In this example we search for a value of the biaxial strain in the (001) plane. At that value, the mean nearest-neighbour distance of TbAs (rock salt) should be 2.9076 Å, give or take 0.0030 Å. We use SevenNet-0 in SevenNet for every run. Keep in mind that only a few settings are available. They are -2.25, -1.5, -0.75 and 0 %.

First we try 0 %. We obtain 2.9282 Å. The current value is too high. Here the physics helps, since stretching a crystal usually moves its atoms apart. The next setting is therefore −1.5 %. It gives 2.8843 Å. From the last two runs, a linear estimate gives about −0.70 %. The nearest available setting is −0.75 %. It yields 2.9062 Å. This is within the tolerance. So the search stops here.

The table below lists every run described above, in the order in which it was made.

| strain (%) | mean nearest-neighbour distance (Å) |
|---|---|
| 0 | 2.9282 |
| −1.5 | 2.8843 |
| −0.75 | 2.9062 |